Suppose an elastic constant C12 of 128.98 GPa is required, within 5.00 GPa. Which of 9 crystals of the CsCl type provides it? We calculate candidates one at a time, using SIESTA with WC. The volume per atom of each candidate is known from earlier calculations and is listed in the table below.

| candidate | volume per atom (Å³) |
|---|---|
| FeRh | 13.2 |
| HfRu | 16.6 |
| CsBr | 37.6 |
| CaTl | 28.4 |
| VMn | 11.5 |
| TiAg | 17.0 |
| MgZr | 21.3 |
| CuPd | 13.0 |
| MnAu | 16.0 |

To guide the choice, we use a trend from earlier results for crystals of the CsCl type: those with a larger volume per atom mostly have a lower elastic constant C12.

To start, we take FeRh, which gives 186.97 GPa. Too high, then. Next is MgZr, whose volume per atom of 21.3 Å³ is larger, and it yields 70.71 GPa. Next, a linear estimate gives a volume per atom of about 17.2 Å³, and TiAg, with 17.0 Å³, is the closest candidate left. It gives 126.50 GPa. That result matches the target of 128.98 GPa, and the search stops after three runs.